## Identification among crystals of two elements of a crystal with a given bulk modulus

The question addressed here is which of 8 crystals of two elements reaches a bulk modulus of 85.01 GPa, with a tolerance of 3.00 GPa. It is answered by calculating the bulk modulus with LDA in VASP 6.6.1, candidate by candidate.

The following table lists the mean nearest-neighbour distance of the candidates, taken from previous calculations.

| candidate | mean nearest-neighbour distance (Å) |
|---|---|
| Ge5C3 (P-43m) | 2.078 |
| CeTe (rock salt) | 3.096 |
| ZnS (wurtzite) | 2.297 |
| GePb (zinc blende) | 2.711 |
| GeSn (zinc blende) | 2.624 |
| Al3Co (Cu3Au type) | 2.639 |
| ZrC (zinc blende) | 2.173 |
| AlAg (WC type) | 2.738 |

Among crystals of two elements, earlier results indicate that a larger mean nearest-neighbour distance mostly goes with a lower bulk modulus. The choice of candidates follows this trend.

Ge5C3 is taken as the starting candidate, and its bulk modulus is found to be 142.55 GPa.

With the value too high, GeSn is chosen next for its larger mean nearest-neighbour distance of 2.624 Å. The calculation returns 56.43 GPa.

With the value too low, ZnS is chosen next for its smaller mean nearest-neighbour distance of 2.297 Å. The calculation returns 85.92 GPa.

This is close enough to the target of 85.01 GPa, and the search concludes with this crystal after three runs.